The task is to find the share of Te replaced by S that brings the longitudinal speed of sound of CdTe (zinc blende) to 3.220 km/s, within 0.050 km/s. Each run is a PET-OMat-S calculation in UPET. Only the settings 0, 25, 50, 75 and 100 % are open to us.

The first run, at 100 %, gives 4.129 km/s.

The first run used an extreme setting. Its value is too high. Only settings on one side remain. The next run uses 75 %. It gives 3.717 km/s.

Fitting a straight line to the last two runs gives about 45 %. So the next run is at 50 %. It gives 3.493 km/s.

By a linear estimate, the target lies at about 20 %. The nearest setting available is 25 %, which yields 3.218 km/s.

This falls within the tolerance. No further runs are needed.

For reference, the next table gathers all of these runs in the order in which they were done.

| share replaced (%) | longitudinal speed of sound (km/s) |
|---|---|
| 100 | 4.129 |
| 75 | 3.717 |
| 50 | 3.493 |
| 25 | 3.218 |